**Matching a chosen density among crystals that contain strontium: a worked exercise**

Problem: which of 15 crystals that contain strontium has a density of 5.36 g/cm³, within 0.20 g/cm³? We calculate the density one candidate at a time, with LDA in SIESTA 5.4.2.

The table below gives the known mean atomic mass of every candidate.

```
candidate,structure,mean atomic mass (u)
SrGe2PbO6,Fm-3m,54
SrPbS2,P4/mmm,90
BaSrScTaO6,F-43m,55
Sr3PbO4,I4mm,67
Sr2H2BrCl,P4mm,49
BaSrTl4O4,P2/m,111
Sr2ZrHfO6,P4/mcc,54
SrAsNO2,P4/mmm,42
SrCaTi2O6,Amm2,32
Sr2ZnPdO4,P4/mmm,51
SrTaNO2,P4mm,63
SrCdF4,R-3m,46
BaSrF4,P4/mmm,50
SrRh2,cubic Laves,98
SrHBr,P4/nmm,56
```

For crystals that contain strontium, earlier results link the mean atomic mass to the density. A higher mean atomic mass mostly comes with a higher density. The search follows this trend.

We start with Sr3PbO4. The calculation gives 6.93 g/cm³. The result exceeds the target. The next candidate should have a lower mean atomic mass. We take SrCdF4, whose mean atomic mass is 46 u, and obtain 5.50 g/cm³. That is close enough to 5.36 g/cm³. This crystal is our answer.